We search among 13 crystals that contain bismuth for a crystal with a formation energy of −1.295 eV/atom, within 0.100 eV/atom. We calculate the formation energy for one candidate at a time with PBEsol in VASP 6.6.1.

For each candidate, the mean nearest-neighbour distance is known from earlier calculations, as the following table shows.

| candidate | mean nearest-neighbour distance (Å) |
|---|---|
| BiSbTe4 (C2/m) | 3.08 |
| LaScAl4Bi2O12 (P-42m) | 1.98 |
| GeBi2S4 (I-4m2) | 2.72 |
| Ba6BiAsN2 (Fm-3m) | 2.93 |
| BiHF2 (P4/mmm) | 2.20 |
| ThBi (CsCl type) | 3.37 |
| CaTa2Bi2O9 (I4/mmm) | 2.10 |
| In4BiSbP2 (Pmm2) | 2.66 |
| TiBiO3 (R-3c) | 2.09 |
| BiSbTe3 (R3m) | 3.13 |
| Al3BiAs2 (Imm2) | 2.50 |
| Au3Pd2Si3Bi2 (P2/m) | 2.56 |
| Cs2AgBiSb2 (P-4m2) | 3.29 |

For crystals that contain bismuth, a larger mean nearest-neighbour distance mostly goes with a higher formation energy in earlier results. We use this trend to choose the next candidate. Cs2AgBiSb2 comes first, with a calculated formation energy of −0.258 eV/atom. To bring the value down, we move to GeBi2S4, which has a smaller mean nearest-neighbour distance (2.72 Å). Its result is −0.254 eV/atom. The result for GeBi2S4 moves away from the target, against the rule of thumb, so the mean nearest-neighbour distance is not all that counts. We continue the search. Since the result is too high, the next candidate has a smaller mean nearest-neighbour distance. BiHF2 (2.20 Å) gives −1.363 eV/atom. This makes it the crystal sought, and the search stops here.